Which strain along [0001] under uniaxial stress brings the density of Ag (hcp) to 10.375 g/cm³, within 0.005 g/cm³, was established by successive EAM calculations with LAMMPS 22 Jul 2025. Calculations are available only at -1, -0.5, 0, +0.5 and +1 %, so the search is confined to these settings.

The first calculation, at +0.5 %, gives 10.383 g/cm³. It is known that stretching a crystal usually lowers its density. As the result so far was too high, the search continued with +1 %, yielding 10.359 g/cm³. The search ended without a suitable setting. The target of 10.375 g/cm³ lies between the results for the neighbouring settings +0.5 % and +1 %, but neither comes within the tolerance. The closer of the two is +0.5 %, with 10.383 g/cm³, and a straight line between the two results reaches the target at about +0.67 %.